The task is to find the pressure at which CF4 (C2/c) has a lattice parameter c of 8.4059 Å, within 0.0300 Å. Each trial is an HSE06+D3 calculation in VASP. The settings at which a run can be made are 0, 1, 2 and 3 GPa, and none besides.

Starting at 2 GPa, the result is 7.8739 Å. As the current value is too low and pressure usually shortens the lattice parameters, the search moves to 1 GPa. This gives 8.0681 Å. A straight line through the last two runs reaches the target at about -0.7 GPa. The nearest available setting is 0 GPa, which gives 8.3933 Å. We are within the tolerance, so the search is complete.